The aim is to find the strain along [1-100] under uniaxial stress at which Ga2O3 (R-3c) has a minimum direct gap of 3.064 eV, to within 0.002 eV. The runs use LDA in SIESTA. The settings available for the runs are -1.5, -0.75, 0, +0.75 and +1.5 %, and no others.

We start at 0 % and get 3.046 eV. That is too low. One run does not show which way to go, so a second run follows at +0.75 %. It gives 2.994 eV. Since the step went the wrong way, we run at -0.75 % on the opposite side and get 3.058 eV. The value moved toward the target without reaching it, so we continue to -1.5 % and get 3.064 eV. That is within the tolerance, and the search ends after four runs.